# Finding a crystal with a given density among crystals of two elements

Here the question is which of 11 crystals of two elements reaches a density of 1.518 g/cm³ within 0.200 g/cm³, answered by calculating one candidate at a time with PBE in VASP 6.6.1.

Each candidate's mean atomic mass, known before the search, is shown below.

```
candidate    structure  mean atomic mass (u)
Ge3Se2            R-3c                 75.17
SnO2       cubic Laves                 50.24
AlNi5            P-3m1                 53.41
NaH                 Cm                 12.00
PbSe2           P4/mmm                121.71
InSb            P2_1/m                118.29
CoH4             P-4m2                 12.59
K5Au             P-6m2                 65.41
BAs           wurtzite                 42.87
ScSi5           P4/nmm                 30.90
Sn2C             P-3m1                 83.14
```

Among crystals of two elements, a higher mean atomic mass has mostly gone with a higher density in earlier results, and the choice of candidates follows this trend. First in line is InSb, yielding 6.842 g/cm³. As the value is above the target, ScSi5 is chosen next for its lower mean atomic mass of 30.90 u, and it gives 2.871 g/cm³. Too high. A crystal with a lower mean atomic mass is chosen, NaH (12.00 u), and gives 1.403 g/cm³. The search thus ends with this crystal, which meets the target within the tolerance.